**Biaxial strain in the (0001) plane as a handle on the mean nearest-neighbour distance of Mg2PBr (P3m1)**

Which biaxial strain in the (0001) plane gives Mg2PBr (P3m1) a mean nearest-neighbour distance of 2.550 Å, within 0.002 Å? Calculations with SevenNet-l3i5 in SevenNet will tell us. The runs available to us cover -3.6, -2.4, -1.2 and 0 %, and nothing in between.

At -3.6 %, the first calculation comes out at 2.540 Å. Here is the reasoning. The value is too low, and stretching a crystal usually moves its atoms apart. Following that, we pick -2.4 % and get 2.551 Å. So we are within the tolerance of the target and can stop here. To get exactly 2.550 Å, interpolation between the runs suggests about -2.51 %.